Calculations with HSEsol in the unnamed plane-wave code were run to find the strain along [1-100] under uniaxial stress that brought the uniaxial stress of InAgO2 (R-3m) to -1.6 GPa within 0.4 GPa. The calculations could be set up at -2.4, -1.2, +1.2 and +2.4 % and at no other settings.

The starting point was +2.4 %. The result was 3.5 GPa. Because more stretching needs more tensile stress, and because the value so far was too high, the search continued with +1.2 %. This run gave 1.8 GPa. A straight line through the last two runs reached the target at about -1.2 %. The nearest available setting was -1.2 %, which gave -1.8 GPa. The result met the target of -1.6 GPa within the tolerance, so no further runs were made.

A complete log of the runs, in order of execution, follows.

```
strain (%)  uniaxial stress (GPa)
2.4                           3.5
1.2                           1.8
-1.2                         -1.8
```